Crystals that contain aluminium: selection by effective hole mass

Target: an effective hole mass of 0.46 mₑ, within 0.02 mₑ. Candidates: 9 crystals that contain aluminium. Each is calculated in turn with PBEsol, using FLEUR. All calculations use structures relaxed earlier with PBE. The band gap of each candidate is known from earlier calculations and listed below.

| candidate | structure | band gap (eV) |
|---|---|---|
| Al3As2P | P3m1 | 1.306 |
| Al4AsP3 | P-43m | 1.181 |
| Al4P3N | P-43m | 0.457 |
| YAlN2 | P4/mmm | 0.318 |
| LaLuAl2O6 | P-3m1 | 3.136 |
| Sc3Al3Ga2N8 | P3m1 | 2.557 |
| YSc4Al2N7 | C2/m | 0.344 |
| Al2SbAs | R3m | 0.312 |
| YAl4N5 | I4/m | 2.374 |

The choice uses a trend from earlier results for crystals that contain aluminium: where the band gap is larger, the effective hole mass is mostly larger. YSc4Al2N7 is calculated first and gives 0.38 mₑ. To raise the result, the next crystal has a larger band gap: Al4P3N, 0.457 eV, giving 0.40 mₑ. Too low, so next a crystal with a larger band gap: Al4AsP3, at 1.181 eV. It gives 0.30 mₑ. Al4AsP3 does not follow the guide, as its result moved away from the target. So more than band gap matters, and the search continues. To raise the result, the next crystal has a larger band gap: YAl4N5, 2.374 eV, giving 0.45 mₑ. The search is over: this is the crystal sought. Total: four runs.